Among 11 crystals of space group Amm2, we looked for a crystal whose formation energy came to -1.47 eV/atom, to within 0.10 eV/atom, running PBEsol in VASP for one candidate at a time.

The mean atomic mass of every candidate was already known and was listed as follows.

```
candidate      mean atomic mass (u)
Ta3CS2                          103
Ti3AlCoNiRh2                     62
Fe4NiCu2Pt                       76
YSc6Ga3N10                       35
SrNb6O16                         39
ScZr3B2C4                        39
Zr2TiTaN2                        73
SrCaLi4Nb4O14                    31
ZrTaSi4                          64
Ta2Cu5Rh                         98
Ga2In6SbAs7                      92
```

We relied on a trend from earlier results for crystals of space group Amm2: a higher mean atomic mass mostly came with a higher formation energy.

1. Our first calculation was for ScZr3B2C4 and gave a formation energy of -0.69 eV/atom.
2. To bring the value down, the next pick had a lower mean atomic mass. It was SrCaLi4Nb4O14, whose mean atomic mass was 31 u, and the result was -2.79 eV/atom.
3. The linear estimate from the last two results gave a mean atomic mass of about 36 u for the target. Nearest among the rest was YSc6Ga3N10, at 35 u, with a result of -1.42 eV/atom.

So this crystal was the one, and the search ended.